Here we go through 14 crystals of space group Pmmm that contain silicon, calculating the Fermi velocity of one at a time with PBE in VASP 6.6.1, until one reaches 4.32 ×10⁵ m/s within 0.10 ×10⁵ m/s.

We already know the mean atomic mass of all candidates. It is listed here.

```json
[
  {"candidate": "Zr2SiGe", "mean atomic mass (u)": 70.79},
  {"candidate": "HfWSiGe", "mean atomic mass (u)": 115.76},
  {"candidate": "TaNbSiGe", "mean atomic mass (u)": 93.64},
  {"candidate": "Hf2SiGe", "mean atomic mass (u)": 114.42},
  {"candidate": "TaCoSi2", "mean atomic mass (u)": 74.01},
  {"candidate": "NbCoSi2", "mean atomic mass (u)": 52.00},
  {"candidate": "W2SiGe", "mean atomic mass (u)": 117.10},
  {"candidate": "ZrTiSi2", "mean atomic mass (u)": 48.82},
  {"candidate": "HfTaSi2", "mean atomic mass (u)": 103.90},
  {"candidate": "ZrMoSi2", "mean atomic mass (u)": 60.84},
  {"candidate": "HfTiSi2", "mean atomic mass (u)": 70.63},
  {"candidate": "TiVSi2", "mean atomic mass (u)": 38.74},
  {"candidate": "VCoSi2", "mean atomic mass (u)": 41.51},
  {"candidate": "TiNbSiGe", "mean atomic mass (u)": 60.37}
]
```

For crystals of space group Pmmm that contain silicon, earlier results suggest that the mean atomic mass and the Fermi velocity tend to rise together. That helps in choosing which candidate to try.

We start with HfWSiGe, which gives 5.41 ×10⁵ m/s. The result is above the target. Next is TaNbSiGe, with a lower mean atomic mass of 93.64 u, which gives 7.11 ×10⁵ m/s. With TaNbSiGe, we moved away from the target, which the rule of thumb did not predict. The mean atomic mass alone does not decide the outcome. The search continues. Since the value is too high, we move to TiVSi2, which has a lower mean atomic mass (38.74 u). The result is 3.64 ×10⁵ m/s. From the last two results, a linear estimate suggests a mean atomic mass of about 49.50 u. We take ZrTiSi2, the nearest remaining crystal at 48.82 u, and get 4.34 ×10⁵ m/s. This crystal meets the target of 4.32 ×10⁵ m/s, so the search stops after four runs.